# The pressure at which InBN2 (R3m) reaches a given volume per atom

At which pressure does the volume per atom of InBN2 (R3m) reach 10.270 Å³, within 0.030 Å³? Calculations with PBEsol in VASP 6.6.1 answer this. We are restricted to the settings 0, 2.5, 5 and 10 GPa, since these are the only ones for which calculations can be run.

The first run, at 5 GPa, gives 10.131 Å³.

It helps here to recall that pressure lowers the volume per atom. The value obtained so far is too low, so the next run uses 2.5 GPa, on the side this indicates, and yields 10.267 Å³.

The target of 10.270 Å³ is thus met within the tolerance, and the search ends.